## The density of states near the Fermi level of films that contain zirconium and the search for a target value

Which of 15 films that contain zirconium has a density of states near the Fermi level of 0.62 states/eV per atom, within 0.04 states/eV per atom? To answer this, candidates are calculated one after another with PBEsol in Quantum ESPRESSO.

For each candidate, the mean nearest-neighbour distance was already available from earlier calculations:

| candidate | crystal structure | film | mean nearest-neighbour distance (Å) |
|---|---|---|---|
| ZrTi3N4(110) | P4/mmm | 8.6 Å | 2.0364 |
| Zr2HfN3(010) | Immm | 9.1 Å | 2.1937 |
| Zr2GaSb(010) | Amm2 | 3.9 Å | 2.7462 |
| Zr3PN2(10-10) | – | 8 Å, P at the surface | 2.3162 |
| ZrHfTi4N6(100) | C2/m | 9.2 Å | 2.0834 |
| Zr3Nb2(0001) | – | 13 Å, Nb at the surface | 2.9718 |
| ZrWC2(11-20) | P-6m2 | 9.1 Å | 2.1264 |
| ZrTi4N5(001) | Immm | 7.6 Å | 2.0133 |
| ZrTiN2(11-20) | P-6m2 | 9.1 Å | 2.0804 |
| ZrC(001) | rock salt | 11.7 Å | 2.2883 |
| ZrSi(110) | Cmcm | 3.5 Å | 2.5441 |
| ZrB2(11-20) | P6/mmm | 6.3 Å | 1.9909 |
| ZrTi2C(11-20) | P6_3/mmc | 4.5 Å | 2.2536 |
| ZrHfRu2Sb2(11-20) | R3m | 8.8 Å | 2.5967 |
| Zr3CN2(001) | I4/mmm | 13.8 Å | 2.2521 |

Earlier results for films that contain zirconium show that those with a larger mean nearest-neighbour distance mostly have a higher density of states near the Fermi level. This was used to guide the choice of the next candidate.

Starting with ZrHfTi4N6(100), the calculated density of states near the Fermi level is 0.35 states/eV per atom. This is too low, so a crystal with a larger mean nearest-neighbour distance is next: ZrTi2C(11-20), whose mean nearest-neighbour distance is 2.2536 Å. It gives 1.12 states/eV per atom. A linear estimate from the last two results points to a mean nearest-neighbour distance of about 2.1431 Å. The closest remaining candidate is ZrWC2(11-20), with 2.1264 Å, which gives 0.62 states/eV per atom. The result matches the target of 0.62 states/eV per atom within the tolerance, so this crystal is the one sought.